Which of 11 crystals of two elements has a density of 10.64 g/cm³, within 0.30 g/cm³? To find out, the density is calculated with PBE+D3 in JDFTx for one candidate at a time. The following table gives the mean atomic mass, known already, for all candidates.

```
candidate  structure  mean atomic mass (u)
SiC         wurtzite                    20
MoSi2         I4/mmm                    51
CaSi2           R-3m                    32
CsI        CsCl type                   130
HfO2        fluorite                    70
ZrB2          P6/mmm                    38
MnSe       rock salt                    67
SnO           P4/nmm                    67
PtS2       CdI2 type                    86
SnAs       rock salt                    97
HfC        rock salt                    95
```

Among crystals of two elements, a higher mean atomic mass has mostly gone together with a higher density in earlier results, and the search makes use of this.

The first candidate is HfC, whose density comes out at 12.79 g/cm³. This is too high, so a crystal with a lower mean atomic mass comes next: HfO2, with 70 u. It gives 10.81 g/cm³. The crystal sought is therefore this one, found within the tolerance of the target after two runs.